# Crystals of space group I-4: a search on longitudinal speed of sound

Question: which of 13 crystals of space group I-4 has a longitudinal speed of sound of 3.499 km/s, within 0.100 km/s? We calculate the longitudinal speed of sound one candidate at a time, using LDA in GPAW.

The volume per atom of every candidate is already known from earlier calculations. Here they are.

```
candidate   volume per atom (Å³)
ZnAl2Se4                   22.75
BaW2PbO8                   14.91
Mg2SiPbP4                  22.78
BPSe4                      21.42
ZnGaInSe4                  23.93
ZrHfGe2O8                  10.08
Al2CuAgS4                  18.82
WMoPb2O8                   14.01
HgAl2Se4                   24.42
Al2CdSe4                   24.32
Li2GaInTe4                 29.66
AlInCdSe4                  25.35
LiIn2AgTe4                 31.24
```

The choice is guided by earlier results for crystals of space group I-4. They show that a larger volume per atom mostly comes with a lower longitudinal speed of sound. First up is BPSe4, with a longitudinal speed of sound of 3.695 km/s. Above target. The next choice is Mg2SiPbP4, with a larger volume per atom of 22.78 Å³. Its result is 5.283 km/s. The result for Mg2SiPbP4 does not follow the trend. The volume per atom is not the only thing that counts. Since the value is too high, we look for a larger volume per atom. LiIn2AgTe4 has 31.24 Å³. It gives 3.126 km/s. The last two results suggest, by a straight line, a volume per atom of about 29.78 Å³. Among those left, Li2GaInTe4 is nearest with 29.66 Å³. It yields 3.079 km/s. Li2GaInTe4 went the wrong way. The volume per atom alone does not decide the outcome. Since the value is too low, we look for a smaller volume per atom. AlInCdSe4 has 25.35 Å³. It gives 3.516 km/s. This crystal meets the target of 3.499 km/s within the tolerance. We stop here, after five runs.